MgZnO2 (R3m): search over biaxial strain in the (0001) plane for a target mean nearest-neighbour distance

Using PBEsol in VASP, I vary the biaxial strain in the (0001) plane until the mean nearest-neighbour distance of MgZnO2 (R3m) is 1.9802 Å to within 0.0010 Å. I can only run the calculations at -1.6, -0.8, 0, +0.8 and +1.6 %.

First setting tried: 0 %. Result: 1.9695 Å. Result is too low. From physics, stretching a crystal usually moves its atoms apart. Next I ran +1.6 %, and it gave 1.9800 Å. That matches 1.9802 Å within tolerance. Done.